The aim was to identify the share of Pb replaced by Cd at which PbSe (rock salt) has a maximum zone-centre vibration frequency of 142 cm⁻¹, within 4 cm⁻¹. To this end, r2SCAN calculations were carried out with VASP. The search is limited to the values 0, 25, 50, 75 and 100 %, at which calculations can be performed.

The search was started at 0 %, where 78 cm⁻¹ was found. The first run was performed at an end of the range of settings and fell short of the target. The remaining candidates therefore lay on one side only, and the calculation was repeated with 25 %, giving 98 cm⁻¹.

A straight line through the last two runs reaches the target at about 80 %. The nearest available setting, 75 %, gave 144 cm⁻¹. With this value, the target is reproduced within the tolerance, and the search was terminated.